**Biaxial strain in the plane normal to [001] as a means of setting the volume per atom of CdS (zinc blende)**

Calculations with PBEsol, run in the unnamed plane-wave code, are used to locate the biaxial strain in the plane normal to [001] at which the volume per atom of CdS (zinc blende) comes to 24.75 Å³, with a tolerance of 0.02 Å³. Calculations are available at -2, 0, +0.5 and +1 % and at no other settings.

At 0 %, the starting point, the result is 24.70 Å³. It is known that stretching a crystal usually gives it more volume. Given a value that is too low, the search turns to +1 %, where the result is 24.82 Å³. A straight line through the last two runs reaches the target at about +0.42 %. The nearest available setting is +0.5 %, which gives 24.76 Å³. The target of 24.75 Å³ is thereby met within the tolerance, after three runs in all.